Aim: to find which of 14 crystals of three elements has a volume per atom of 20.9 Å³, within 0.8 Å³. The volume per atom is calculated with PET-MAD-S 1.6 in UPET, one candidate at a time. The mean atomic mass of each candidate is already known and is listed below.

```
candidate	structure	mean atomic mass (u)
PtSnTe4	Imma	137.36
SrW6O18	P6/mmm	59.15
NbPF	Cmmm	47.63
AlIn2As3	I-4m2	80.23
HfGeTe4	Cmc2_1	126.92
Ga5Sb4As	R3m	91.06
ZrTa3C4	R-3m	85.26
Au2SiP2	Cmcm	96.79
GaIn2N3	I-4m2	56.90
Mg2TiO4	spinel	22.92
Lu6CdAu	Pm-3	169.90
Cd2HF3	Pn-3m	47.14
Nb2VN3	P-6m2	46.46
ZrSi2O6	C2	27.04
```

Within crystals of three elements, the mean atomic mass and the volume per atom have so far tended to rise together, those with a higher mean atomic mass mostly having a larger volume per atom. This informs the selection.

The search starts with Mg2TiO4, which gives 10.5 Å³. Too low. Moving to a higher mean atomic mass, the search takes AlIn2As3, whose mean atomic mass is 80.23 u, and obtains 26.4 Å³. Joining the two latest results by a straight line places the target near a mean atomic mass of 60.41 u. SrW6O18, with 59.15 u, is the nearest remaining candidate and yields 14.4 Å³. No crystal was found to meet the target of 20.9 Å³. According to the rule governing the search and the values obtained so far, the required mean atomic mass lies between 59.15 u and 80.23 u, and none of the untried candidates lies within that span. Closest recorded value: 26.4 Å³, for AlIn2As3.